We vary the share of Ti replaced by Hf for TiN (rock salt). The goal is a longitudinal speed of sound of 6.11 km/s, within 0.20 km/s. The calculations use SevenNet-l3i5 in SevenNet 0.13.0. Only a fixed set of settings is available. These are 0, 25, 50, 75 and 100 %.

A first run at 0 % gives 9.44 km/s. The first run was made at an extreme setting. Its result was too high. That leaves only the settings on one side. The next choice is 25 %, which gives 7.70 km/s. The last two runs give a linear estimate of about 48 %. The nearest available setting is 50 %. There we get 6.77 km/s. A straight line through the last two runs reaches the target at about 68 %. The nearest available setting is 75 %. It gives 6.10 km/s. The tolerance is met. The search took four runs in total.

Every run from this section appears in the following table. The rows follow the order of the runs.

<table>
<tr><th>share replaced (%)</th><th>longitudinal speed of sound (km/s)</th></tr>
<tr><td>0</td><td>9.44</td></tr>
<tr><td>25</td><td>7.70</td></tr>
<tr><td>50</td><td>6.77</td></tr>
<tr><td>75</td><td>6.10</td></tr>
</table>